## Selecting from crystals that contain cadmium by bulk modulus

Using Stillinger-Weber in LAMMPS 22 Jul 2025, the bulk modulus is calculated candidate by candidate until one of the 8 crystals that contain cadmium comes within 0.80 GPa of 67.48 GPa.

For each candidate, the volume per atom is already known from earlier calculations:

```
candidate    structure  volume per atom (Å³)
Zn2Cd3Te3S2        R3m                  27.5
CdHg4S5            R3m                  25.1
Cd12TeSeS10         P1                  25.8
Cd2Hg3Te4Se         Cm                  32.6
Cd6TeSe3S2        P3m1                  27.6
Zn2CdHgTe4       P-42m                  31.0
Zn2CdTe2S           Cm                  26.9
Zn3Cd2TeSe4       Imm2                  25.7
```

For crystals that contain cadmium, earlier results suggest that the bulk modulus is mostly lower where the volume per atom is larger. Candidates are chosen with this in mind.

First in line is Cd6TeSe3S2, with a bulk modulus of 53.15 GPa. Since the value is below the target, a candidate with a smaller volume per atom is chosen: CdHg4S5, at 25.1 Å³. Its result is 67.03 GPa. That makes it the crystal sought, and the search stops after two runs.